It was to be determined which of 13 crystals that contain germanium has a formation energy of -0.7407 eV/atom within 0.0700 eV/atom. Candidates were calculated one after the other using VASP at the LDA level. The candidates are listed below together with their volume per atom, taken from earlier calculations.

| candidate | structure | volume per atom (Å³) |
|---|---|---|
| SrGeSe3 | cubic perovskite | 24.8 |
| Mg4Si3GeN8 | P1 | 10.7 |
| ScTaGe2O6 | Fm-3m | 12.4 |
| BaGe | Cmcm | 30.8 |
| YNbSiGeS8 | I-4m2 | 21.0 |
| GeSn | Imm2 | 28.2 |
| Si3Ge3N8 | Pm | 11.2 |
| ZrVSiGe | Pmm2 | 15.6 |
| NbSi3Ge2C2 | P3m1 | 14.2 |
| GeSn9 | R3m | 32.7 |
| HfSi2GeN4O2 | P1 | 13.7 |
| WSiGe | Cm | 14.0 |
| ZrTiGe2 | Pmma | 16.8 |

The selection is guided by earlier results for crystals that contain germanium, in which a larger volume per atom mostly went with a higher formation energy.

The first candidate was GeSn, for which a formation energy of 0.0486 eV/atom was obtained. Since the last result was too high, a candidate with a smaller volume per atom was taken. For YNbSiGeS8 (21.0 Å³), -0.9376 eV/atom was obtained. A linear estimate from the last two results indicated a volume per atom of about 22.4 Å³. The nearest remaining candidate, SrGeSe3 (24.8 Å³), yielded -0.7003 eV/atom. The target of -0.7407 eV/atom is thus met within the tolerance, and the search is concluded after three runs.